I want to know at which strain along [001] under uniaxial stress the uniaxial stress of Ni4SiGe3 (Pmn2_1) comes to 1.68 GPa, within 0.30 GPa. To find out, I run PBEsol calculations in VASP. I can only run the calculation at the following settings: -3, -1.5, +1.5 and +3 %.

I start with a run at -1.5 % and obtain -1.92 GPa. My result is too low at this point. Since more stretching needs more tensile stress, the next setting should be +3 %. It gives 2.56 GPa.

A linear estimate based on the last two runs gives about +2.1 %. Since +1.5 % is the nearest setting available, I run it and find 1.49 GPa. With this I have reached 1.68 GPa within the tolerance, after three runs in all.